# Finding a crystal with a set volume per atom among crystals that contain sulfur

Search over 9 crystals that contain sulfur for a volume per atom of 20.761 Å³, to within 0.300 Å³. Calculations: revTPSS in VASP 6.6.1, one crystal at a time. Candidates with their known mean atomic mass:

```
candidate          mean atomic mass (u)
Sn2TeS (P4/mmm)                      99
PdSeS (Pca2_1)                       72
NaBiS2 (R-3m)                        74
Mg2TeS (Cm)                          52
Mg4SO3 (Pm-3m)                       22
WS2 (I-42d)                          83
CdS (zinc blende)                    72
RbLiSO (P3m1)                        35
NbCu3S4 (P-43m)                      51
```

For crystals that contain sulfur, a higher mean atomic mass has mostly gone with a larger volume per atom in earlier results. This guides the choice here.

The first crystal calculated is WS2, giving 21.376 Å³. The value is too high, so the next pick has a lower mean atomic mass. NaBiS2, with 74 u, gives 23.908 Å³. NaBiS2 breaks the rule of thumb, moving away from the target. So the mean atomic mass does not settle the matter by itself. Carrying on. Result above target. Next candidate NbCu3S4, whose mean atomic mass of 51 u is lower. It gives 20.507 Å³. This crystal meets the target of 20.761 Å³. Search ended after three runs.